The task is to find the isotropic strain at which BaZrO3 (cubic perovskite) has an energy above the undeformed crystal of 66 meV/atom, within 3 meV/atom. The runs use PBEsol in the unnamed plane-wave code. The setting must be one of -3, -2.4, -1.8, -1.2 and -0.6 %, as no other runs are possible.

Starting at -0.6 %, the result is 2 meV/atom. The value so far is too low. Since the energy rises as the crystal is deformed further, the next setting is -1.2 %, which gives 10 meV/atom. The last step went the right way but not far enough, so the next run is at -1.8 %, further on. It gives 23 meV/atom. Further in the same direction, at -2.4 %, the result is 42 meV/atom. Right direction, too short a step: -3 % is tried next and gives 67 meV/atom. The search therefore ends here, after five runs, with a result close enough to 66 meV/atom.